This memo sets out a search among 15 crystals of the NiAs type for a basal-plane Drude plasma energy of 3.7 eV within 0.2 eV, calculating one candidate at a time with PBEsol in the unnamed code. Previous calculations provide the Fermi velocity for each candidate, as follows.

| candidate | mean Fermi velocity (×10⁵ m/s) |
|---|---|
| ScSe | 3.7 |
| TiAs | 2.7 |
| NbN | 4.8 |
| VAs | 2.2 |
| CdAu | 11.2 |
| CuS | 4.7 |
| CuPt | 2.7 |
| TiS | 2.8 |
| NbPt | 3.5 |
| RhTe | 5.7 |
| WP | 7.1 |
| NbRh | 4.3 |
| AlRu | 5.7 |
| PtGe | 7.8 |
| AuSn | 11.4 |

Among crystals of the NiAs type, a higher Fermi velocity has generally gone with a higher basal-plane Drude plasma energy in earlier results, and the search is steered accordingly.

Starting with AlRu, the basal-plane Drude plasma energy comes out at 5.1 eV.

Since the value is too high, the search moves to a lower Fermi velocity and takes NbPt (3.5 ×10⁵ m/s), which yields 4.7 eV.

The value exceeds the target. We therefore moved to VAs, whose Fermi velocity is lower at 2.2 ×10⁵ m/s, and obtained 2.5 eV.

From the last two results, a linear estimate puts the target at a Fermi velocity of roughly 2.9 ×10⁵ m/s. Among those left, TiS is nearest with 2.8 ×10⁵ m/s. It yielded 3.3 eV.

Outcome: no match found. The guiding rule, taken together with the results so far, places the Fermi velocity of the required crystal between 2.8 ×10⁵ m/s and 3.5 ×10⁵ m/s. No untried candidate lies in that interval. Closest result recorded: TiS, with 3.3 eV.